**Finding the pressure that gives TiC (rock salt) a chosen volume per atom**

For TiC (rock salt), we search for the pressure that brings the volume per atom to 10.11 Å³, accepting any result within 0.01 Å³. All runs use r2SCAN in the unnamed code. Runs are available at 0, 0.9, 1.8, 9 and 45 GPa and at no other settings.

At 0 GPa, the starting point, the calculation yields 10.14 Å³.

The value obtained so far is too high. Since pressure lowers the volume per atom, the next run uses 1.8 GPa, which gives 10.07 Å³.

The linear estimate from the last two runs is about 0.77 GPa. The nearest setting we can use is 0.9 GPa, and it gives 10.10 Å³.

The result is close enough to the target of 10.11 Å³, and no further runs are needed.